A crystal with a set elastic constant C44 among crystals that contain aluminium

Goal: find among 10 crystals that contain aluminium one with an elastic constant C44 of 55 GPa within 2 GPa. Candidates are calculated one after another using optB88-vdW in CP2K. The volume per atom of each candidate is known from earlier calculations. The table below lists them.

```
candidate           volume per atom (Å³)
AlN (zinc blende)                  10.59
YAl (CsCl type)                    23.46
AlInSbAs (P3m1)                    30.03
AlSb (zinc blende)                 30.33
Al4As3P (P-43m)                    22.81
AlP (zinc blende)                  20.83
AlGaSbAs (P3m1)                    26.90
AlAs (zinc blende)                 23.52
InAlN2 (P3m1)                      13.34
AlInAsP (P3m1)                     25.00
```

The search relies on earlier results for crystals that contain aluminium. In these, the elastic constant C44 is mostly lower where the volume per atom is larger.

Starting candidate: YAl, with 61 GPa.

The result is above the target. AlInAsP has a larger volume per atom (25.00 Å³) and is tried next. It gives 27 GPa.

The two latest results on a straight line point to a volume per atom near 23.73 Å³. Of the remaining crystals, AlAs is closest, with 23.52 Å³. It gives 54 GPa.

This is the crystal the search was for. The search ends.